Tuning the minimum direct gap of SnSiO4 (P2_1) by pressure

I sought the pressure at which the minimum direct gap of SnSiO4 (P2_1) comes to 4.467 eV with a tolerance of 0.020 eV, running HSE06@PBE calculations in GPAW 26.7.0 at several settings. I did not relax the structures with the method used for the properties but beforehand, with PBEsol. Calculations are available only at the following settings: 0, 2.5, 5 and 7.5 GPa.

At 0 GPa, the starting point, the result is 4.381 eV. I began at one end of the range of settings, and the result there was too low. All remaining candidates lie on the opposite side, so the second run uses 2.5 GPa. It gives 4.459 eV. The result falls within the tolerance, and two runs were enough to reach it.